Finding a crystal with a chosen volume per atom among crystals that contain rhenium

The search covers 14 crystals that contain rhenium. Its aim is a volume per atom of 20.0 Å³, within 0.3 Å³. Each step is one calculation with rev-vdW-DF2 in CP2K 2026.2. The following table lists each candidate with its mean atomic mass.

| candidate | structure | mean atomic mass (u) |
|---|---|---|
| Re2Se3S | P3m1 | 106.9 |
| HfReTe2S2 | P3m1 | 114.0 |
| ReMoTe2S2 | P-6m2 | 100.2 |
| ReSnSeS3 | P3m1 | 80.0 |
| Re2N3F3 | C2 | 58.9 |
| YRe2SiC | Cmcm | 100.3 |
| Ti2ReWS8 | Pmm2 | 60.2 |
| ReWTeS3 | P3m1 | 99.0 |
| ZrReS4 | P-6m2 | 67.6 |
| ReMoTe4 | P2_1/m | 132.1 |
| ReSeS | P6_3mc | 99.1 |
| ReWSe2S2 | P-6m2 | 98.7 |
| ReMo2S6 | Cm | 63.4 |
| ReW3Se4S4 | P3m1 | 98.5 |

For crystals that contain rhenium, the mean atomic mass and the volume per atom tend to rise together. A higher mean atomic mass usually means a larger volume per atom. The search uses this pattern.

Candidate one is ReMo2S6. The calculated value is 17.6 Å³. The target is higher. Hence ReSnSeS3 is tried, whose mean atomic mass is higher at 80.0 u. Its value is 21.1 Å³. The last two results, joined by a straight line, suggest a mean atomic mass of about 74.8 u. Among those left, ZrReS4 (67.6 u) is closest, and it gives 20.0 Å³. This crystal is the one that was looked for.